At which biaxial strain in the (0001) plane does the minimum optical phonon frequency of BeO (wurtzite) reach 335.09 cm⁻¹, within 0.70 cm⁻¹? Calculations with PBE in Quantum ESPRESSO answer this. The data set covers 0, +1.2, +2.4 and +3.6 % and no other settings.

First run: at +3.6 %, 336.52 cm⁻¹. The first result, from an end setting, was too high. Settings on one side are all that is left. We try +1.2 % next. The result is 330.53 cm⁻¹.

The results at +1.2 % and +3.6 % bracket the target. We run at +2.4 %, which lies between them, and get 332.81 cm⁻¹. The results for +2.4 % and +3.6 % lie on either side of 335.09 cm⁻¹. No setting lies between them. Neither result is within the tolerance. The best one is +3.6 %, which gives 336.52 cm⁻¹. A straight line gives about +3.1 % for the target.